**Finding the pressure that gives Li2MgSb2O7 (I4/mmm) a target band gap**

At which pressure does the band gap of Li2MgSb2O7 (I4/mmm) come to 1.155 eV, within 0.030 eV? Calculations with PBE+D4 in CP2K 2026.2 answer the question. A prior relaxation with PBE provides the crystal structures for these calculations. The data set contains runs at 0, 3, 6, 9 and 12 GPa only.

The search begins at 12 GPa, which gives 1.212 eV. A value that is too high at the outermost setting leaves only one direction open. The search therefore tries 6 GPa next and obtains 1.008 eV. From a linear estimate through the last two points, the target lies near 10.3 GPa. We take 9 GPa, the nearest setting, and get 1.142 eV. This value falls within the tolerance of the target, so the search ends here after three runs.